The aim of this search is to identify, among 13 crystals of space group Pmmm, one whose formation energy equals −0.690 eV/atom to within 0.090 eV/atom. Each candidate was calculated individually with SevenNet 0.13.0 at the SevenNet-0 level.

The mean atomic mass of each candidate is already known and is listed below.

```
candidate      mean atomic mass (u)
LiLaSnP2                       65.3
Cd4TeSeS2                      90.0
NiCuPd4Sn2                     98.2
TiTaCo2Rh2Ru2                  94.3
SiSn3O8                        42.7
ZrNbO4                         41.4
CoNiPd4Sn2                     97.6
Ti2SiSnO8                      30.9
SiGeO4                         27.5
NaZnHI2                        68.6
Fe2Ni5Pd                       63.9
Ti2BrNF2                       37.9
TaNb3O8                        49.0
```

Previous results for crystals of space group Pmmm show a general tendency for the formation energy to be higher when the mean atomic mass is higher, and candidates were chosen with this in mind.

For Ti2SiSnO8, taken first, the result is −2.501 eV/atom. Being below the target, this result points to a higher mean atomic mass. NaZnHI2, with 68.6 u, was therefore calculated next and gives −0.537 eV/atom. Joining the last two points by a straight line suggests a mean atomic mass of roughly 65.7 u. We therefore calculated LiLaSnP2 (65.3 u), the closest of those left, obtaining −0.736 eV/atom. The search thus ends with this crystal, whose value agrees with the target of −0.690 eV/atom within the tolerance.